Using VASP with r2SCAN, I determine at which biaxial strain in the (001) plane the minimum direct gap of ZrHfSiGeO8 (I-4m2) is 5.24 eV, to within 0.02 eV. Before these calculations, I had relaxed the crystal structures with PBE. I can run the calculations only at the following settings: 0, +1.2, +2.4 and +3.6 %.

The first run, at 0 %, gives 5.32 eV. I began at the extreme setting of the range. That result was above the target, which leaves only the settings on one side. With +1.2 % I get 5.25 eV. This is within the tolerance, so I stop here.